**Which of the crystals of two elements meets the band gap requirement**

Goal: pick, from 12 crystals of two elements, a crystal with a band gap of 3.3 eV within 0.3 eV. The band gap comes from HSE06 runs in VASP 6.6.1, one candidate at a time. We relax all structures with PBE before these calculations. Below, the table shows the mean atomic mass already available for all candidates.

| candidate | mean atomic mass (u) |
|---|---|
| Si3Ge5 (P3m1) | 55.93 |
| CdO (zinc blende) | 64.20 |
| InN (NiAs type) | 64.41 |
| La2O3 (P-3m1) | 65.16 |
| HgO (zinc blende) | 108.29 |
| WS3 (ReO3 type) | 70.00 |
| SiO2 (Fd-3m) | 20.03 |
| Al2S3 (R-3c) | 30.03 |
| PdSe2 (Pa-3) | 88.12 |
| AuCl (P6_3/mmc) | 116.21 |
| SiO2 (P4_12_12) | 20.03 |
| Na3Bi (P6_3/mmc) | 69.49 |

Among crystals of two elements, those with a higher mean atomic mass mostly have a smaller band gap, according to earlier results. We use this to choose the next candidate.

The first candidate is HgO, with a band gap of 0.0 eV.

The value undershoots, so we select Na3Bi, whose mean atomic mass of 69.49 u is lower. This gives 0.2 eV.

Below target. Next comes Al2S3, with a lower mean atomic mass (30.03 u), and the result is 3.4 eV.

That value meets the target, which identifies this crystal and ends the search.